Crystals of space group R-3c screened for a given band gap

This search went through 12 crystals of space group R-3c to find one with a band gap of 3.47 eV, within 0.20 eV, with the band gap obtained for each candidate in turn from WC calculations in SIESTA 5.4.2. We started from the mean nearest-neighbour distance of the candidates, which earlier calculations had already provided, as given below.

| candidate | mean nearest-neighbour distance (Å) |
|---|---|
| CuBiO3 | 1.948 |
| Rh2O3 | 2.029 |
| ScAlO3 | 1.915 |
| YAlO3 | 1.959 |
| NbCuO3 | 1.983 |
| CuAg2Sn3 | 2.718 |
| LaAlO3 | 2.025 |
| In2S3 | 2.572 |
| Li2I3 | 2.859 |
| Al2S3 | 2.385 |
| Ni2CuSn3 | 2.527 |
| LiNbO3 | 1.986 |

Earlier results for crystals of space group R-3c showed that those with a larger mean nearest-neighbour distance mostly had a smaller band gap, and this guided the choice of candidates.

First, CuAg2Sn3 was calculated, giving a band gap of 0.00 eV.

The result was below the target, and we moved to a smaller mean nearest-neighbour distance with LaAlO3 (2.025 Å), which gave 3.78 eV.

A linear estimate from the last two results placed the target near a mean nearest-neighbour distance of 2.082 Å. The closest remaining candidate was Rh2O3 (2.029 Å), which gave 0.59 eV.

After three runs, the search was stopped. The results and the search rule placed the mean nearest-neighbour distance of the wanted crystal between 2.025 Å and 2.029 Å, and no remaining candidate had a value there. Of the crystals computed, LaAlO3 came closest, with 3.78 eV against the target of 3.47 eV.